### Screening crystals that contain gallium for a specified volume per atom

To find a crystal with a volume per atom of 11.50 Å³, within 0.40 Å³, among 10 crystals that contain gallium, the candidates are calculated successively with PBEsol in VASP.

For each candidate, the mean atomic mass is already available and is listed below.

| candidate | structure | mean atomic mass (u) |
|---|---|---|
| YGa3In2N6 | P3m1 | 51 |
| YAlGa2N4 | R-3m | 39 |
| Y2GaInO6 | R3 | 46 |
| ScAl2Ga3N6 | P31m | 33 |
| AlGa2InSb3As | Pm | 90 |
| YGa3N4 | Pmmm | 44 |
| LaSc2Ga3N6 | P3m1 | 44 |
| Al2GaInS6 | R3 | 43 |
| Ga2InP3 | I-4m2 | 58 |
| AlGaS3 | R32 | 39 |

For crystals that contain gallium, earlier results suggest that a higher mean atomic mass usually accompanies a larger volume per atom, and the candidates are chosen with this in mind.

For AlGaS3, the first candidate, the calculation yields 17.52 Å³.

This result is too high, so a crystal with a lower mean atomic mass is taken next: ScAl2Ga3N6, with a mean atomic mass of 33 u. It gives 11.48 Å³.

This identifies the crystal sought, and the search concludes after two runs.